This search looked for the pressure that brought the shortest interatomic distance of BP (zinc blende) to 1.916 Å, with a tolerance of 0.004 Å, using r2SCAN in the unnamed code. The set of settings at which runs could be made was restricted to -2, -1, 0, 1.8, 3, 4.2, 7, 9, 15, 18, 30, 45, 50, 60, 75 and 100 GPa.

Starting at 18 GPa, the calculated value was 1.906 Å. Because pressure usually brings the atoms closer together, a result that was too low indicated which side to search next. The workflow ran 0 GPa and obtained 1.964 Å. From the last two runs, a linear estimate placed the target near 14.9 GPa. The nearest available setting, 15 GPa, gave 1.915 Å. This met the tolerance, and no further runs were needed. In total, three runs were made.